The aim is to find, among 11 crystals that contain germanium, a crystal whose band gap comes to 1.23 eV within 0.07 eV. The band gap of one candidate at a time is calculated with LDA in CP2K. The crystal structures used here had already been relaxed with PBEsol before these calculations were run. The following table lists the candidates together with their mean atomic masses, which were available beforehand.

```
candidate   structure  mean atomic mass (u)
Sc3GeC2      P6_3/mmc                 38.59
Ti2SiGe        P2_1/m                 49.11
GeSb2Te4        I-4m2                118.08
MgZnGeO4         Imma                 32.33
Mn3GaCo3Ge       P4mm                 60.50
Mg3In2GeO8         Cm                 35.94
Ni2SiGe        Pmc2_1                 54.53
Si7Ge9             Pm                 53.14
Zn4SiGeO8        P3m1                 35.02
Ge3N2O3        Cmc2_1                 36.74
CrAg6GeS8          Pm                 64.27
```

For crystals that contain germanium, earlier results show that the mean atomic mass and the band gap mostly move in opposite directions, with a higher mean atomic mass usually meaning a smaller band gap. This pattern guided which candidates were tried.

The search starts with Sc3GeC2, whose band gap comes out at 0.00 eV.

The value falls short, so Zn4SiGeO8 is calculated next, as its mean atomic mass of 35.02 u is lower. This gives 1.83 eV.

The result is too high. A crystal with a higher mean atomic mass is chosen next, namely Ge3N2O3, with 36.74 u, and the calculation gives 1.23 eV.

This crystal is the one that was looked for, and the search stopped here.